### Finding the pressure that sets the mean nearest-neighbour distance of HfSnS4 (P-4m2)

Which pressure brings the mean nearest-neighbour distance of HfSnS4 (P-4m2) to 2.489 Å within 0.001 Å? Runs with MACE-MPA-0 in MACE 0.3.16 answer this. We can only run the calculations at 0, 1.5, 3 and 6 GPa.

First run: 0 GPa, giving 2.500 Å. The value so far is too high. Since pressure usually brings the atoms closer together, the next setting is 3 GPa. It gives 2.489 Å. That is close enough to 2.489 Å. The search stops after two runs.